## Choosing one of the crystals of space group C2/m by its Young's modulus

In this part I wanted to find out which of 11 crystals of space group C2/m has a Young's modulus of 144.16 GPa, within 5.00 GPa. I calculated the Young's modulus for one candidate at a time with MACE-MPA-0+D3(BJ) in MACE 0.3.16.

Earlier calculations give the formation energy for every candidate. I list them below.

```
candidate     formation energy (eV/atom)
Mg2ZnCdSe2S2                       -0.98
HfPt2Se6                           -0.67
Ce3ZrO8                            -3.64
Cd2P2O7                            -2.11
LaTaSn2O6                          -2.52
K2LaAlTe4                          -1.02
Ce3HfO8                            -3.67
Ce3TiO8                            -3.43
LiBiBr4                            -1.29
HfSn4S10                           -0.77
Sc2InCu3O6                         -2.07
```

My choice was guided by a trend in earlier results for crystals of space group C2/m: those with a higher formation energy mostly have a lower Young's modulus.

I began the search with Cd2P2O7 and obtained 105.61 GPa.

This was too low, so I chose a crystal with a lower formation energy next: LaTaSn2O6, whose formation energy is -2.52 eV/atom. It gave 100.93 GPa.

Against my expectation, LaTaSn2O6 moved the result away from the target. So other things besides the formation energy must play a role, and I carried on. Since the result was below the target, I moved to a lower formation energy and tried Ce3TiO8 (-3.43 eV/atom), which gave 147.61 GPa.

That meets the target of 144.16 GPa within the tolerance, so this is the crystal I wanted, found after three runs.